**Screening of crystals with the cubic perovskite structure for a target minimum direct gap**

Calculations with PBEsol0 in VASP 6.6.1 are made, candidate by candidate, to find which of 12 crystals with the cubic perovskite structure reaches a minimum direct gap of 2.15 eV within 0.10 eV. The calculations were performed on structures relaxed in advance with PBE. Values of mean atomic mass, already known, are tabulated for the candidates below.

\begin{tabular}{lr}
\hline
candidate & mean atomic mass (u) \\
\hline
MgSnO3 & 38.2 \\
CsSnBr3 & 98.3 \\
SnPbO3 & 74.8 \\
BaSnO3 & 60.8 \\
CaSnO3 & 41.4 \\
KNbO3 & 36.0 \\
BaTiO3 & 46.6 \\
CaTiO3 & 27.2 \\
CsGeBr3 & 89.1 \\
CsPbBr3 & 116.0 \\
SrSnO3 & 50.9 \\
SrTiO3 & 36.7 \\
\hline
\end{tabular}

Among crystals with the cubic perovskite structure, a higher mean atomic mass has mostly gone with a smaller minimum direct gap in earlier results. The choice of candidate is guided by this.

1. Calculation of the first candidate, SnPbO3, yields 4.45 eV.
2. With the result too high, CsSnBr3 is calculated next, as its mean atomic mass of 98.3 u is higher. The value obtained is 1.95 eV.
3. A straight line through the last two results puts the target at a mean atomic mass of about 96.4 u. Of the remaining candidates, CsGeBr3 comes nearest (89.1 u) and gives 2.11 eV.

This result is close enough to 2.15 eV, and the crystal is taken as the one sought. In total, three runs were made.